**Search over strain along [001] under uniaxial stress for a target transverse strain in MoP2 (C2/m)**

The aim is to find the strain along [001] under uniaxial stress that brings the transverse strain of MoP2 (C2/m) to −0.3 %, within 0.1 %. We answer this with r2SCAN in the unnamed plane-wave code. The available settings are limited to -2.4, -1.2, +1.2 and +2.4 %.

The search begins at +2.4 %, which gives −0.6 %.
So far the result is too low. From physics, a crystal that is stretched in one direction usually shrinks across it. This points to −1.2 %, and the run gives 0.4 %.
From a straight line through the two most recent runs, the target lies at roughly +1.3 %. At +1.2 %, the closest available setting, we find −0.3 %.
This lies within the tolerance of the target, and the search ends here.

The table below lists all runs described above in the order in which we performed them.

| strain (%) | transverse strain (%) |
|---|---|
| 2.4 | −0.6 |
| −1.2 | 0.4 |
| 1.2 | −0.3 |